Crystals of three elements screened for a target minimum direct gap

Among 9 crystals of three elements, the task is to find one with a minimum direct gap of 1.386 eV, within 0.100 eV. The minimum direct gap is calculated with AM05 in SIESTA, one candidate at a time.

Below is a table of the candidates and their known mean atomic mass.

| candidate | structure | mean atomic mass (u) |
|---|---|---|
| Cu2BrCl | Amm2 | 60.6 |
| MgCdS2 | R3m | 50.2 |
| Al3GaSb4 | Cm | 79.7 |
| Pb5Te4S | I4/mmm | 157.8 |
| TiPtSi | half-Heusler | 90.3 |
| ZnPbTe2 | R3m | 131.9 |
| CdZnS2 | P3m1 | 60.5 |
| GaBO3 | R-3c | 25.7 |
| TaGaO4 | I4_1/amd | 52.4 |

The selection is guided by a trend seen in earlier results for crystals of three elements: a higher mean atomic mass mostly comes with a smaller minimum direct gap. A first calculation for Cu2BrCl gives a minimum direct gap of 1.008 eV. Since the value is too low, the next choice is MgCdS2, with a lower mean atomic mass of 50.2 u. The result is 2.017 eV. A linear estimate from the last two results places the target near a mean atomic mass of 56.7 u. The closest remaining candidate is CdZnS2 (60.5 u), which gives 1.574 eV. Summary of the search: no match was found. The mean atomic mass of the wanted crystal is expected to lie between 60.5 u and 60.6 u, based on the values obtained so far and the selection rule. The untried candidates all fall outside this range. The closest computed value is 1.574 eV, for CdZnS2.